Given 11 crystals of space group I-4, we look for one whose density of states near the Fermi level equals 0.15 states/eV per atom within 0.02 states/eV per atom, calculating candidates one by one with r2SCAN in GPAW.

The mean atomic mass is already known for each candidate:

| candidate | mean atomic mass (u) |
|---|---|
| Ge5SnPb4 | 131.1 |
| Cu2GeSnP4 | 55.3 |
| CuAgHgPbS4 | 88.4 |
| MgCu4S5 | 43.9 |
| Be2GeSnBi4 | 130.7 |
| Si2GeSnN4 | 37.9 |
| CdCuGe2P4 | 55.6 |
| Zn2SiSnBi4 | 139.2 |
| BeCuSn2As4 | 76.2 |
| BeSn2PbAs4 | 94.2 |
| CdGe2SnP4 | 62.5 |

Earlier results for crystals of space group I-4 show that those with a higher mean atomic mass mostly have a lower density of states near the Fermi level. This guides the choice of the next candidate.

We begin with MgCu4S5 and obtain 0.71 states/eV per atom. This result is too high. A crystal with a higher mean atomic mass is tried next. That is Zn2SiSnBi4, with a mean atomic mass of 139.2 u. It gives 0.04 states/eV per atom. Linear estimate from the last two points: a mean atomic mass of about 123.6 u. The closest remaining candidate is Be2GeSnBi4, at 130.7 u, which gives 0.04 states/eV per atom. This is too low, so a crystal with a lower mean atomic mass is tried next: CuAgHgPbS4, whose mean atomic mass is 88.4 u. It gives 0.16 states/eV per atom. Since this agrees with the target 0.15 states/eV per atom, the crystal sought has been found.